The task was to determine at which biaxial strain in the (0001) plane CoTe (NiAs type) has a Fermi velocity of 3.766 ×10⁵ m/s to within 0.010 ×10⁵ m/s. I answered it with PBE runs in FLEUR. Calculations can be carried out at -1.5, -0.75, 0, +0.75 and +1.5 % and at no other setting.

The first run, at 0 %, gave 3.689 ×10⁵ m/s. With the value too low and only one run done, I chose -0.75 % as a probe. It gave 3.621 ×10⁵ m/s. A straight line through the last two runs reaches the target at about +0.85 %. The nearest available setting is +0.75 %, which gave 3.739 ×10⁵ m/s. I continued in the same direction to +1.5 %, since the previous step had not gone far enough. It gave 3.770 ×10⁵ m/s. The result lies within the tolerance of the target, so no further runs are needed.